**Biaxial strain in the (010) plane needed to reach a target density in TaWMo2Se8 (Pmm2)**

For TaWMo2Se8 (Pmm2), the question is which biaxial strain in the (010) plane gives a density of 8.19 g/cm³, within 0.02 g/cm³. Calculations with GFN1-xTB, run in tblite, are used to answer it. The data set covers the settings 0, +1, +2 and +3 % and no others.

The search starts at 0 %, and the value there is 8.62 g/cm³. Because stretching a crystal usually lowers its density, a result that is too high tells us which side to search on. The next run uses +1 % and gives 8.47 g/cm³. A straight line through the last two runs reaches the target at about +2.9 %. The nearest available setting is +3 %, which gives 8.19 g/cm³. That result is close enough to the target of 8.19 g/cm³, and no further runs are needed.